Among 10 crystals that contain arsenic, which one has a band gap close to 0.38 eV? We accept anything within 0.04 eV. Each run is a PW91 calculation in GPAW. The structures were relaxed beforehand. That was done with PBEsol. The mean atomic mass is available for all candidates. Here are the values:

| candidate | structure | mean atomic mass (u) |
|---|---|---|
| Ga4SbAsP2 | Pmm2 | 67.2 |
| GaIn2SbAs2 | P3m1 | 95.2 |
| Ga5InAs6 | Cm | 76.1 |
| Al2GaAsP2 | P3m1 | 43.4 |
| FeAsS | P2_1/c | 54.3 |
| AlGa2In2As5 | Cm | 77.1 |
| MoAs | Pnma | 85.4 |
| NbAsP | Cm | 66.3 |
| AlGa2As3 | I-4m2 | 65.2 |
| GaAlAs2 | R3m | 61.6 |

Among crystals that contain arsenic, earlier results link the two properties. A higher mean atomic mass mostly comes with a smaller band gap. That guides the next choice.

First up is GaIn2SbAs2, which gives 0.00 eV. The result is too low, so the next mean atomic mass should be lower. AlGa2In2As5 has 77.1 u. It gives 0.22 eV. Draw a straight line through the last two results. It puts the target at a mean atomic mass of about 63.9 u. Of the crystals left, AlGa2As3 comes nearest, at 65.2 u. It gives 0.91 eV. A linear estimate from the last two points says the mean atomic mass should be about 74.3 u. The closest remaining candidate is Ga5InAs6, with 76.1 u. Its result is 0.24 eV. Fit a line through the two latest results. It suggests a mean atomic mass of roughly 73.8 u. Among the rest, Ga4SbAsP2 is closest with 67.2 u. That gives 0.43 eV. Let me write down the range: 67.2 u to 76.1 u. That is where the mean atomic mass of the crystal we want should fall, given the rule and the results so far. Next to it go the untried candidates. None of them fits inside the range. The search closes after five runs, with Ga4SbAsP2 nearest at 0.43 eV.